# Finding the strain along [11-20] under uniaxial stress for a target volume per atom in Si6C (R3m)

The task is to find the strain along [11-20] under uniaxial stress that gives Si6C (R3m) a volume per atom of 16.665 Å³. The result may differ from the target by 0.010 Å³. Each run uses Tersoff in LAMMPS 22 Jul 2025. The only settings that can be computed are -2.25, -1.5, -0.75 and 0 %.

We begin with a run at 0 %. This gives 16.881 Å³. At this point the value is too high. The relevant fact is that stretching a crystal usually gives it more volume. This points to −1.5 % as the next setting. The run gives 16.735 Å³. A straight line through the last two runs reaches the target at about −2.22 %. The nearest available setting is −2.25 %. It gives 16.663 Å³. That meets the target of 16.665 Å³. No further runs are needed.